This experiment determines, with r2SCAN+D3(BJ) in GPAW 26.7.0, the strain along [0001] under uniaxial stress at which AlGaInP3 (P3m1) has a mean nearest-neighbour distance within 0.0010 Å of 2.3869 Å. The available settings are limited to 0, +0.8, +1.6 and +2.4 %, and each run uses one of these.

Run 1, at +0.8 %, gives 2.3940 Å. The current result is too high. It is known that stretching a crystal usually moves its atoms apart, so the search moves to 0 %, where the value is 2.3870 Å. The result agrees with the target of 2.3869 Å to within the tolerance, so the search is complete after two runs.